How a crystal with a target maximum zone-centre phonon frequency without LO shift is picked out from crystals that contain tantalum

Among 11 crystals that contain tantalum, the one with a maximum zone-centre phonon frequency without LO shift of 505.7 cm⁻¹ is to be found, to within 20.0 cm⁻¹. The candidates are calculated one at a time in CP2K with PBE. The table below gives the mean nearest-neighbour distance for each candidate, as obtained in earlier calculations.

| candidate | mean nearest-neighbour distance (Å) |
|---|---|
| TaAl (P4/mmm) | 2.8237 |
| Ta2SiGe (Pmm2) | 2.6927 |
| TaAgIrMo (Pmm2) | 2.7984 |
| TiTaAl2 (P4/mmm) | 2.8243 |
| TaNbW2 (F-43m) | 2.7990 |
| TaIr3 (Cu3Au type) | 2.7680 |
| BaTaO3 (cubic perovskite) | 2.2281 |
| TaNbC2 (R-3m) | 2.2260 |
| ScTaMo2 (P2/m) | 2.7688 |
| TaSi2BiO8 (I-4m2) | 1.7503 |
| TaV2C3 (P-6m2) | 2.0374 |

Among crystals that contain tantalum, a larger mean nearest-neighbour distance has mostly been found together with a lower maximum zone-centre phonon frequency without LO shift in earlier results. The search is guided by this rule. First, TaAl is calculated, and a value of 294.1 cm⁻¹ is found. The result lies below the target. For this reason Ta2SiGe is taken next, as its mean nearest-neighbour distance is smaller (2.6927 Å). A value of 359.9 cm⁻¹ is obtained. A smaller mean nearest-neighbour distance should bring the value up, so BaTaO3 is chosen, with 2.2281 Å. Its result is 508.0 cm⁻¹. This result lies within the tolerance, and the search among the crystals is stopped here after three runs.